The aim of this search is the share of Al replaced by Ga that brings the lattice parameter c of Al4InN5 (R-3m) to 12.3921 Å within 0.0200 Å. All runs use PBEsol in VASP. I can only run calculations at the following settings: 0, 37.5, 62.5, 75 and 100 %.

My first calculation was at 75 %. The result is 12.5293 Å.

That is too high, but from one run I cannot yet say which way the setting should change. A second run at 37.5 % gives 12.4053 Å.

This is within the tolerance, so I stopped the search after two runs.